At which strain along [1-100] under uniaxial stress does Ti3Co3Si2Ge (P-6) reach a density of 6.570 g/cm³, within 0.006 g/cm³? We determine this by LDA calculations with VASP 6.6.1. Each run must use one of the settings -2.4, -1.2, 0, +1.2 and +2.4 %. Other settings are not available.

The starting point is 0 %, with a result of 6.636 g/cm³. Known from physics: stretching a crystal usually lowers its density. With the current value too high, the search moves to +1.2 % and obtains 6.605 g/cm³.

Drawing a straight line through the last two results, we expect the target near +2.6 %. The closest setting we can use is +2.4 %. It gives 6.574 g/cm³. Since this value is within the tolerance, we stop here, after three runs.